I am searching for the strain along [0001] under uniaxial stress that brings the uniaxial stress of V2CN (P-3m1) to 6.67 GPa, within 1.00 GPa. Each run is a PBEsol calculation in VASP 6.6.1. The settings open to me are -2, -1, +1 and +2 %, and nothing else.

The first run, at -2 %, gives -13.28 GPa. The current value is too low, and more stretching needs more tensile stress. That points me to +1 %, which came out at 6.39 GPa. Close enough to 6.67 GPa. Search done.